Finding the strain along [110] under uniaxial stress that gives Mn3Ga (Fm-3m) the wanted volume per atom

For Mn3Ga (Fm-3m), we search for the strain along [110] under uniaxial stress that gives a volume per atom of 11.60 Å³ within 0.01 Å³, calculating each setting with PBEsol in the unnamed plane-wave code. Keep in mind that calculations are available only at 0, +1.5, +3 and +4.5 %, so the answer has to be one of these settings.

The calculation at +3 % comes out at 11.71 Å³. So far the result is too high. Recall that stretching a crystal usually gives it more volume. Following that, we try +1.5 % next and obtain 11.63 Å³. Since the last step helped but did not reach the target, we push on to 0 % and get 11.60 Å³. The result lies within the tolerance, and we are done.